Looking through crystals that contain oxygen for the mean nearest-neighbour distance we are after

Among 15 crystals that contain oxygen, which one has a mean nearest-neighbour distance close to 1.3657 Å? We accept anything within 0.0300 Å. Each run is a SevenNet-l3i5+D3(BJ) calculation in SevenNet. We do know the mean atomic mass of every candidate. The table lists it:

```
candidate         structure  mean atomic mass (u)
ZrHf3O8                  P1                  62.9
Ba2ZrHf2TiPb2O12       Fmmm                  68.9
InH3O3               P6_3/m                  23.7
LaBiS2O              P4/nmm                  85.6
Zn3AlGaO6               R3m                  35.3
CaMg4O5                Immm                  21.7
Cu2GeSnO6                R3                  41.4
Zn2GeSnO6                R3                  41.8
CO2                P4_12_12                  14.7
ZrHfO4                P-4m2                  55.6
Sr2ScNbO6            I4/mmm                  40.9
RbTaO3                 P4mm                  62.9
ScTaO4                 C2/c                  48.3
BaSrTi2O6             Fm-3m                  41.7
HfTiO4               Pmn2_1                  48.4
```

Here is a rule of thumb for crystals that contain oxygen. When the mean atomic mass is higher, the mean nearest-neighbour distance is mostly larger, too. Earlier results support this, and we use it to choose.

1. The search begins with Sr2ScNbO6. Its mean nearest-neighbour distance is 2.1677 Å.
2. The value is above the target. Next comes a crystal with a lower mean atomic mass: CaMg4O5, at 21.7 u. Its result is 2.1120 Å.
3. That is too high. So we want a crystal whose mean atomic mass is lower. We take CO2, with a mean atomic mass of 14.7 u. It gives 1.3850 Å.

That is close enough to the target. This crystal is the one, and it took three runs to find.